## Tuning the mean nearest-neighbour distance of HfTiN2 (Pmmn) by varying the biaxial strain in the (001) plane

We sought the biaxial strain in the (001) plane at which the mean nearest-neighbour distance of HfTiN2 (Pmmn) reaches 2.1552 Å, within 0.0020 Å. The mean nearest-neighbour distance was calculated with PET-OMAD-S in UPET. Only -1.5, -0.75, 0, +0.75 and +1.5 % are available as settings for the runs.

The first run, at 0 %, gives 2.1474 Å. It is known that stretching a crystal usually moves its atoms apart. The result so far was too low, so the next setting was +0.75 %. This gave 2.1553 Å. The target was 2.1552 Å, and this result is within the tolerance. The search ended after two runs.